Which of the point defects in crystals that contain tin has the wanted change in volume per atom

Which of 13 point defects in crystals that contain tin has a change in volume per atom of 4.2 %, within 0.3 %? We calculate the change in volume per atom for one candidate at a time, using PBE+D3(BJ) in GPAW 26.7.0.

The distance to the site's neighbours of each candidate has been calculated before. These results are collected below.

```
candidate    crystal structure                                                                defect  mean distance to neighbours (Å)
GeSn3Se8                 P-3m1                                             V-doped, cell of 36 atoms                           2.5144
Sn3Se5S                   P3m1                                             I-doped, cell of 36 atoms                           3.0498
TiSn3Se8                 P-3m1                                            Bi-doped, cell of 36 atoms                           2.8425
TiSn2S6                   C2/m                                            Bi-doped, cell of 27 atoms                           2.7308
SnS2                 CdI2 type  Sb-doped, −1.2% biaxial strain in the (0001) plane, cell of 27 atoms                           2.6149
SnSe2                CdI2 type                                            Cl-doped, cell of 27 atoms                           2.8135
TiSnS4                   P-3m1                                                                25% Cl                           2.7902
Ti2Sn2Te3S5                 Pm                                                                20% Cl                           2.7631
TiSnSeS3                  P3m1                                            Ga-doped, cell of 24 atoms                           2.4691
TiSnSe2S2                 P3m1                                                                 25% P                           2.6524
HfSnS4                   P-3m1                                                                25% Al                           2.4538
PtSn3Se8                  P2/m                                            Sb-doped, cell of 24 atoms                           2.7724
Hf2Sn3Se3S7               P3m1                                                               14.3% P                           2.6150
```

We can make use of earlier results for point defects in crystals that contain tin. In those, the distance to the site's neighbours and the change in volume per atom mostly rise together, so a larger distance to the site's neighbours points to a larger change in volume per atom.

We begin with Ti2Sn2Te3S5 with 20% Cl. Its change in volume per atom comes out as 3.8 %. The result falls short of the target. So we look for a larger distance to the site's neighbours and take TiSnS4 with 25% Cl, with 2.7902 Å. Its result is 4.4 %. That is close enough to 4.2 %, and the search ends with this crystal.